### In search of the right share of Cl replaced by Te: the lattice parameter a of BeCl2 (Ibam)

For BeCl2 (Ibam), I searched for the share of Cl replaced by Te that sets its lattice parameter a to 5.23 Å, within 0.01 Å, using r2SCAN+D3(BJ) in VASP. The settings available to me were limited to 0, 5, 12.5 and 25 %.

The first calculation, at 0 %, comes out at 5.14 Å.

Because I had started at an extreme setting and fallen short, there was only one direction left to go. I moved to 12.5 % and obtained 5.29 Å.

The linear estimate from the last two runs is about 7.5 %. The nearest setting I can use is 5 %, which gives 5.22 Å.

This falls within the tolerance, and I stopped there.

Laid out in one place, and in the order in which they were made, the runs look like this.

| share replaced (%) | a (Å) |
|---|---|
| 0 | 5.14 |
| 12.5 | 5.29 |
| 5 | 5.22 |